Our goal is a substitution energy of 2.904 eV, within 0.100 eV, among 13 gallium-doped crystals. We compute the substitution energy of one candidate after another with r2SCAN in the unnamed code.

The next table collects the change in volume per atom for each candidate, as found in earlier calculations.

| candidate | crystal structure | defect | change in volume (%) |
|---|---|---|---|
| WSi2 | P6_222 | Ga-doped, cell of 27 atoms | 0.70 |
| LaRhSi | P2_13 | Ga-doped, cell of 24 atoms | 0.88 |
| Mo3Sn | Pm-3n | Ga-doped, cell of 32 atoms | -1.09 |
| TiAlCo2 | Heusler | Ga-doped, cell of 32 atoms | -0.05 |
| Ti2FeCuO6 | R3 | Ga-doped, cell of 40 atoms | -0.52 |
| TiNiO3 | R-3 | Ga-doped, cell of 40 atoms | 0.02 |
| Ti10Si3Ge3 | P-62m | Ga-doped, cell of 32 atoms | 0.54 |
| PbO2 | Pa-3 | Ga-doped, cell of 24 atoms | -3.28 |
| CaZnC2O6 | R-3 | Ga-doped, cell of 40 atoms | 1.94 |
| PtTe2 | CdI2 type | Ga-doped, cell of 27 atoms | 1.03 |
| Sc6In2CN | Fm-3m | Ga-doped, cell of 40 atoms | -0.67 |
| CaNiGe | P4/nmm | Ga-doped, cell of 24 atoms | 0.50 |
| AlCu | C2/m | Ga-doped, cell of 30 atoms | 0.07 |

The choice follows a trend seen in earlier results for gallium-doped crystals. Those with a larger change in volume per atom mostly have a higher substitution energy.

1. We start with Ga-doped Sc6In2CN, whose substitution energy comes out at 0.049 eV.
2. Since the value lies below the target, we move to a larger change in volume per atom and take Ga-doped CaZnC2O6, at 1.94 %. It yields 2.900 eV.

With this crystal the search is complete after two runs, since it is the one we are looking for.